Among 12 crystals that contain selenium, which one has an effective hole mass of 0.675 mₑ, within 0.020 mₑ? PBEsol calculations in SIESTA are run for one candidate at a time.

Known minimum direct gap, taken from earlier calculations, per candidate:

| candidate | structure | minimum direct gap (eV) |
|---|---|---|
| Zn4PbSeS4 | R3m | 1.297 |
| Zn3CdSe2S2 | R3m | 1.360 |
| CdPb2SeS2 | P-3m1 | 0.767 |
| Be2HgTe2Se | Imm2 | 1.203 |
| ZnPbSe2 | P6_3mc | 1.500 |
| Sr4SeS3 | Pm-3m | 2.364 |
| NaYSe2 | R-3m | 2.735 |
| In4SeC2S | I-4 | 0.526 |
| Ga2HgSe4 | I-4 | 1.002 |
| Mg4TeSeS2 | P-4m2 | 1.834 |
| Zn2Hg2SeS3 | P3m1 | 0.463 |
| Bi2SeCl2O | P-4m2 | 1.440 |

Trend for crystals that contain selenium: larger minimum direct gap, mostly larger effective hole mass. Used to guide the search.

1. The first candidate is CdPb2SeS2. Its effective hole mass is 0.427 mₑ.
2. Too low, so the search moves to a larger minimum direct gap. Mg4TeSeS2 has 1.834 eV and gives 0.673 mₑ.

This crystal meets the target. Done.